For Zn2TeSe (P-4m2), the question is which share of Se replaced by S gives a mean nearest-neighbour distance of 2.4633 Å, within 0.0040 Å. Calculations with PBE+D4, run in CP2K 2026.2, are used to answer it. The runs were limited to 0, 25, 50, 75 and 100 %, and any answer has to be chosen from among these settings.

Run one is made at 75 %. It gives 2.4447 Å. That lies too low. To learn which way the value moves, a second run is made at 50 %. It gives 2.4613 Å. Since this lies within the tolerance, the search is finished.